### The formation energy across crystals that contain tantalum and the search for a target value

Among 14 crystals that contain tantalum, which one reaches a formation energy of -0.7524 eV/atom, within 0.1000 eV/atom? We calculate the formation energy with MACE-MPA-0 in MACE 0.3.16, candidate by candidate. The mean nearest-neighbour distance of every candidate is known from earlier calculations. Here they are.

| candidate | structure | mean nearest-neighbour distance (Å) |
|---|---|---|
| HfTa3O8 | I4/mmm | 2.17 |
| TaW2N3 | R32 | 2.18 |
| LuTaO4 | P2/c | 1.98 |
| LiTaO2 | P6_3/mmc | 2.14 |
| Ta3Nb3C2N4 | P-3m1 | 2.21 |
| LiTa2AgS6 | Cmmm | 2.51 |
| LuYTa2O8 | C2 | 1.97 |
| TaNbAg2O6 | C2/c | 2.07 |
| TaTe4 | P4/mcc | 2.89 |
| TaNb4CrN6 | P3m1 | 2.20 |
| TaMo2CN2 | Amm2 | 2.18 |
| Ta2As3P | C2/m | 2.59 |
| LuTaGe2O6 | Fm-3m | 2.19 |
| Ta5N6 | P6_3/mcm | 2.15 |

Among crystals that contain tantalum, a larger mean nearest-neighbour distance mostly goes with a higher formation energy. Earlier results show this. It guides which candidate to try next.

The search begins with LuTaO4, which gives -3.4726 eV/atom.

Too low. The next choice is Ta2As3P, whose mean nearest-neighbour distance is larger, at 2.59 Å. Its result is -0.4849 eV/atom.

The linear estimate from the last two results is a mean nearest-neighbour distance of about 2.54 Å. Among the remaining candidates, LiTa2AgS6 is nearest, with 2.51 Å. The result is -0.6246 eV/atom.

Too high. The next choice is Ta3Nb3C2N4, whose mean nearest-neighbour distance is smaller, at 2.21 Å. Its result is -0.8063 eV/atom.

This is the crystal we wanted. No further candidates are needed.